Which of the crystals of three elements has the wanted effective electron mass

The question is which of 10 crystals of three elements has an effective electron mass of 0.53 mₑ, within 0.02 mₑ. The effective electron mass is calculated with PBEsol in VASP, one candidate at a time. Earlier calculations already give the band gap of every candidate. They are listed below.

| candidate | structure | band gap (eV) |
|---|---|---|
| SiPbO4 | I-4 | 1.8 |
| Li3AgSe2 | Cmme | 1.1 |
| CsBe4P3 | P4/mmm | 0.7 |
| ZnSnO3 | I4/mcm | 0.5 |
| Li2ClF | P4/mmm | 6.4 |
| GaB5P6 | P31m | 0.8 |
| In5AsP4 | I-4 | 0.4 |
| Lu2Hf2O7 | Fd-3m | 2.5 |
| TiRuTe | half-Heusler | 0.7 |
| Na5Li3Te4 | P-43m | 2.3 |

In earlier results for crystals of three elements, the effective electron mass was mostly larger where the band gap was larger. I took this as the guide for the search.

I started with Li3AgSe2. Its effective electron mass comes out as 0.40 mₑ.

Below the target. Na5Li3Te4 has a larger band gap, 2.3 eV, and gives 0.22 mₑ.

Against the rule of thumb, Na5Li3Te4 moved the value away from the target. The band gap evidently does not decide alone. I continued from there. Since the value is too low, the next choice is Li2ClF, whose band gap is larger at 6.4 eV. The result is 0.53 mₑ.

That meets the target of 0.53 mₑ, and the search stops after three runs.